Finding a target work function among films with (010) faces that contain silicon

Out of 10 films with (010) faces that contain silicon, we want one whose work function comes to 3.36 eV, with a tolerance of 0.04 eV. The work function is computed with PBEsol in VASP, one candidate after another. We start from the mean nearest-neighbour distance of each candidate, which earlier calculations provide. The table shows the values.

\begin{tabular}{lrrr}
\hline
candidate & crystal structure & film & mean nearest-neighbour distance (Å) \\
\hline
PdSi(010) & Pnma & 5.2 Å & 2.39 \\
PtIrSi2(010) & P2\_1/m & 3.6 Å & 2.35 \\
NiPdSi2(010) & – & 12 Å, Pd at the surface & 2.33 \\
HfCoNiSi2(010) & C2/m & 7.4 Å & 2.32 \\
NiPtSi2(010) & – & 11 Å, Si at the surface & 2.33 \\
ZrHfSi2(010) & Pmc2\_1 & 10.5 Å & 2.55 \\
ZrTiSi2(010) & – & 8 Å, Zr at the surface & 2.63 \\
Pd2SiGe(010) & P2\_1/m & 6.9 Å & 2.40 \\
CoPtSi2(010) & Pmc2\_1 & 5.9 Å & 2.27 \\
Ni2PdSi3(010) & – & 10 Å, Pd at the surface & 2.33 \\
\hline
\end{tabular}

Earlier results for films with (010) faces that contain silicon show that those with a larger mean nearest-neighbour distance mostly have a smaller work function. We use this to guide the choice. The first candidate is Ni2PdSi3(010), and its work function comes out as 4.95 eV. The value is above the target, so we go to a larger mean nearest-neighbour distance. ZrTiSi2(010), with 2.63 Å, gives 3.37 eV. That matches the target within the tolerance, and the search ends with this crystal.